Finding the strain along [010] under uniaxial stress that sets the volume per atom of PtIr3Si3Ge (Pm)

This search determines the strain along [010] under uniaxial stress that brings the volume per atom of PtIr3Si3Ge (Pm) to 14.632 Å³ (tolerance 0.006 Å³). Each run is a PBEsol calculation in VASP. Runs are available only at 0, +0.8, +1.6 and +2.4 %.

We begin at +0.8 % and obtain 14.670 Å³.

The last result is too high. Given that stretching a crystal usually gives it more volume, the search continues with 0 %. The result there is 14.630 Å³.

The result matches the target of 14.632 Å³ within the tolerance, so the search stops after two runs.